Our question: among 16 crystals that contain germanium, which one has a minimum direct gap of 1.26 eV, to within 0.20 eV? Each candidate is calculated separately with HSE06 in VASP 6.6.1. From earlier calculations, we already know the volume per atom of each candidate. They are listed here.

| candidate | structure | volume per atom (Å³) |
|---|---|---|
| GeS2 | P3_121 | 23.43 |
| Si3Ge3N8 | R3 | 10.32 |
| GeO2 | P4_12_12 | 15.62 |
| Ge2Bi2S5 | Cm | 25.48 |
| TiGeO4 | I-4 | 21.49 |
| CdCu2GeSe2S2 | C2 | 21.72 |
| In4GeP2Te | I-42m | 28.97 |
| Li2GeTe3 | Imm2 | 30.14 |
| MgCu2GeSe2S2 | C2 | 21.09 |
| Sc2Ge2O7 | C2/m | 12.49 |
| SiGe | P-3m1 | 21.31 |
| ZrGe2SnO6 | P4/mmm | 13.30 |
| ZnCu2GeSe4 | I-42m | 22.08 |
| GeSnO4 | I-4 | 19.60 |
| SiGeO4 | P2_1 | 15.37 |
| SiGeO4 | I-4 | 15.81 |

When we look at earlier results for crystals that contain germanium, a larger volume per atom tends to go with a smaller minimum direct gap. That gives us a sensible way to choose.

The first candidate is SiGeO4 (P2_1), and its minimum direct gap comes out as 5.89 eV.

We are above the target, so we go to Ge2Bi2S5, whose volume per atom of 25.48 Å³ is larger. This gives 1.08 eV.

We are now close enough to the target of 1.26 eV, and this crystal is the one we wanted.